Among 11 films that contain phosphorus, a crystal with an ionisation energy of 5.195 eV, within 0.030 eV, was sought by calculating the ionisation energy of one candidate after another with r2SCAN+rVV10 in the unnamed plane-wave code.

The table below lists the candidates together with their band gap, taken from earlier calculations.

```
candidate         crystal structure                    film  band gap (eV)
Al3GaP2N2(11-20)               P3m1                   7.0 Å            1.8
AlP(10-10)                 wurtzite                  16.7 Å            2.1
GaP(110)                zinc blende                   7.8 Å            1.5
Al5As3P2(11-20)                 R3m                   8.0 Å            1.6
Al4SbAsP2(11-20)                R3m                   4.0 Å            2.3
Al2PN(11-20)                   P3m1                  10.5 Å            1.4
Ca4P2O(100)                  I4/mmm                   4.5 Å            1.3
CoP2(010)                    P2_1/c                   5.5 Å            0.5
YPO4(110)                  I4_1/amd                  12.2 Å            5.4
Al4As3P(10-10)                    –  14 Å, P at the surface            1.9
Li3PS4(100)                   I-42m                  11.1 Å            2.6
```

The choice was guided by earlier results for films that contain phosphorus, in which a larger band gap usually accompanied a higher ionisation energy.

1. A calculation for AlP(10-10), the first candidate, yields 5.913 eV.
2. This is too high, so a crystal with a smaller band gap is taken next: Ca4P2O(100), with a band gap of 1.3 eV. It gives 3.178 eV.
3. Drawing a straight line through the last two points suggests a band gap of roughly 1.9 eV, and Al4As3P(10-10), at 1.9 eV, is the closest candidate left. Its value is 5.731 eV.
4. A linear estimate from the two latest results places the target near a band gap of 1.8 eV. The nearest remaining crystal is Al3GaP2N2(11-20) (1.8 eV), which yields 5.533 eV.
5. As the value is above the target, Al2PN(11-20) is chosen next for its smaller band gap of 1.4 eV, and it gives 5.182 eV.

This crystal is therefore the one that was sought, and the search ended there.